The aim is to find the pressure at which the band gap of RuO4 (C2/c) reaches 3.18 eV, within 0.01 eV. Calculations with TASK in VASP are used to answer this. Before these calculations, all structures had been relaxed using HSE06+D3. Runs can be carried out at 0, 1, 2 and 3 GPa, and at no other settings.

Starting at 0 GPa, the calculation returns 3.28 eV.

Because the opening run at the extreme end of the range already produced a value above the target, the search could move in one direction only. At 1 GPa the result was 3.18 eV. This lies within the tolerance, and the search ends.